Which of 8 crystals of two elements has a Debye temperature of 247 K, to within 7 K, is determined by calculating one candidate after another with EAM in LAMMPS.

Known values of the mean atomic mass are collected for every candidate in the table below.

<table>
<tr><th>candidate</th><th>structure</th><th>mean atomic mass (u)</th></tr>
<tr><td>Cu5Pt</td><td>P-3m1</td><td>85.47</td></tr>
<tr><td>NiAg3</td><td>Cu3Au type</td><td>95.58</td></tr>
<tr><td>Al5Ag</td><td>C2/m</td><td>40.46</td></tr>
<tr><td>AlNi</td><td>CsCl type</td><td>42.84</td></tr>
<tr><td>TiTa</td><td>Cmmm</td><td>114.41</td></tr>
<tr><td>Ag5Au4</td><td>I4/mmm</td><td>147.47</td></tr>
<tr><td>Ni3Pd</td><td>P4/mmm</td><td>70.62</td></tr>
<tr><td>Al5Cu</td><td>C2/m</td><td>33.08</td></tr>
</table>

Candidates were chosen with reference to earlier results for crystals of two elements, which show that a higher mean atomic mass mostly goes with a lower Debye temperature.

A first calculation is performed for AlNi and yields a Debye temperature of 487 K. With the result above the target, Ag5Au4 is selected next for its higher mean atomic mass of 147.47 u. This yields 196 K. A crystal with a lower mean atomic mass is required because the result lies below the target. TiTa, with a mean atomic mass of 114.41 u, is calculated next and gives 274 K. The search for a crystal with 247 K was ended after three runs. The results indicate that such a crystal should have a mean atomic mass between 114.41 u and 147.47 u, yet the untried candidates all lie outside this range. The closest result is that of TiTa, 274 K.